Identification among films that contain chromium of a crystal with a given maximum atomic spin moment

From a set of 14 films that contain chromium, a crystal with a maximum atomic spin moment of 3.2 μB (tolerance 0.1 μB) is sought. The calculations are carried out with PBE in Quantum ESPRESSO, for one candidate at a time.

The table below shows the mean nearest-neighbour distance of each candidate, as obtained in earlier calculations.

```json
[
  {"candidate": "Rb2KCrF6(110)", "crystal structure": "Fm-3m", "film": "9.5 Å", "mean nearest-neighbour distance (Å)": 2.189},
  {"candidate": "CrAs(010)", "crystal structure": "–", "film": "7 Å, As at the surface", "mean nearest-neighbour distance (Å)": 2.469},
  {"candidate": "Cr3Se4(001)", "crystal structure": "C2/m", "film": "17.2 Å", "mean nearest-neighbour distance (Å)": 2.493},
  {"candidate": "Cr5Co2(001)", "crystal structure": "–", "film": "10 Å, Co at the surface", "mean nearest-neighbour distance (Å)": 2.419},
  {"candidate": "TiCrSe2(10-10)", "crystal structure": "P-3m1", "film": "6.4 Å", "mean nearest-neighbour distance (Å)": 2.546},
  {"candidate": "NaCrSeS(11-20)", "crystal structure": "R3m", "film": "7.4 Å", "mean nearest-neighbour distance (Å)": 2.473},
  {"candidate": "CrSb(10-10)", "crystal structure": "NiAs type", "film": "3.5 Å", "mean nearest-neighbour distance (Å)": 2.688},
  {"candidate": "ZrTiCrN3(010)", "crystal structure": "Imm2", "film": "4.4 Å", "mean nearest-neighbour distance (Å)": 2.093},
  {"candidate": "CrCuF4(100)", "crystal structure": "Cmmm", "film": "13.5 Å", "mean nearest-neighbour distance (Å)": 1.969},
  {"candidate": "Cr3S4(001)", "crystal structure": "C2/m", "film": "16.2 Å", "mean nearest-neighbour distance (Å)": 2.319},
  {"candidate": "Mn3CrB4(001)", "crystal structure": "–", "film": "8 Å, Cr at the surface", "mean nearest-neighbour distance (Å)": 1.935},
  {"candidate": "TiCrN2(110)", "crystal structure": "P4/mmm", "film": "6.3 Å", "mean nearest-neighbour distance (Å)": 2.063},
  {"candidate": "Ti2CrN3(010)", "crystal structure": "Immm", "film": "8.4 Å", "mean nearest-neighbour distance (Å)": 2.043},
  {"candidate": "CrSi(11-20)", "crystal structure": "P6_3/mmc", "film": "4.2 Å", "mean nearest-neighbour distance (Å)": 2.336}
]
```

Earlier results for films that contain chromium show that those with a larger mean nearest-neighbour distance mostly have a larger maximum atomic spin moment. This trend guides the choice of the next candidate. For the first candidate, CrSi(11-20), the calculation yields 2.1 μB. Too low. The search turns to CrSb(10-10), whose mean nearest-neighbour distance of 2.688 Å is larger, and finds 3.2 μB. The result is within the tolerance, and the search ends with this crystal.